# Screening of films that contain iron for a target net spin moment per atom

Among 15 films that contain iron, a crystal with a net spin moment per atom of 1.915 μB, within 0.080 μB, was sought. The net spin moment per atom was calculated for one candidate at a time with PBEsol in Quantum ESPRESSO 7.5.

Earlier calculations give the following values of the density of states near the Fermi level for the candidates.

```
candidate	crystal structure	film	DOS within 0.2 eV of the Fermi level (states/eV per atom)
FeSe(10-10)	–	10 Å, Se at the surface	1.116
MnFeCo(100)	I4mm	7.0 Å	1.247
FeCoP(001)	Pnma	6.5 Å	0.832
Fe2CoNi(001)	Cmcm	6.1 Å	0.887
ScTaFeRu(110)	P4mm	8.7 Å	0.849
MnFe2Co2(001)	C2/m	8.9 Å	1.083
FeSiGe(010)	Ima2	8.5 Å	0.621
AlIn2Fe4(001)	–	10 Å, In at the surface	0.736
Fe2As(100)	P4/nmm	8.9 Å	0.959
Fe3NiB2(110)	Fmm2	7.2 Å	0.651
Fe2Co5(100)	C2/m	4.1 Å	0.928
Fe7Ru2(111)	–	7 Å, Ru at the surface	1.385
KFe2As2(101)	I4/mmm	7.1 Å	0.804
FeCo2Ru(010)	–	8 Å, Ru at the surface	1.282
Fe2MoB4(001)	Immm	18.8 Å	0.513
```

The choice of candidates relied on earlier results for films that contain iron, in which the net spin moment per atom is mostly larger where the density of states near the Fermi level is higher. First, ScTaFeRu(110) was calculated. The result is 0.126 μB. The value lies below the target. Fe7Ru2(111), whose density of states near the Fermi level is higher at 1.385 states/eV per atom, was calculated next and gives 1.924 μB. With this result within the tolerance, the search is complete. It required two runs.